**Finding a target shear modulus in crystals of space group Cm**

Goal: among 13 crystals of space group Cm, find one whose shear modulus is 14.02 GPa within 2.00 GPa. Calculations use MACE-MPA-0 in MACE, one crystal at a time.

Earlier calculations provide the following values of mean nearest-neighbour distance for the candidates.

```
candidate	mean nearest-neighbour distance (Å)
Al4SbAsP2	2.423
Zn3HgSe2S2	2.429
Al8In2As5P5	2.422
Ge2B12C	1.699
Al12BiSb4AsP6	2.446
MgZn4O5	1.996
MgCo5O6	1.995
HfTi3VN5	2.094
Al4SbAs3	2.498
Si8GeSnPb2	2.443
In2Ni3Sb2	2.600
Ge2Sn2TeSe3	2.778
NaZrTiBiO6	1.994
```

Earlier results show a trend for crystals of space group Cm. A larger mean nearest-neighbour distance usually comes with a lower shear modulus. We choose candidates with this in mind.

1. For Al4SbAsP2, the first candidate, the shear modulus is 34.06 GPa.
2. This is too high, so we pick a crystal with a larger mean nearest-neighbour distance: In2Ni3Sb2, at 2.600 Å. It gives 40.72 GPa.
3. In2Ni3Sb2 goes the wrong way, against the rule of thumb. The mean nearest-neighbour distance alone does not decide the result. Since the result is too high, the next candidate has a larger mean nearest-neighbour distance: Ge2Sn2TeSe3, at 2.778 Å, giving 13.05 GPa.

The result meets the target of 14.02 GPa, so this is our crystal.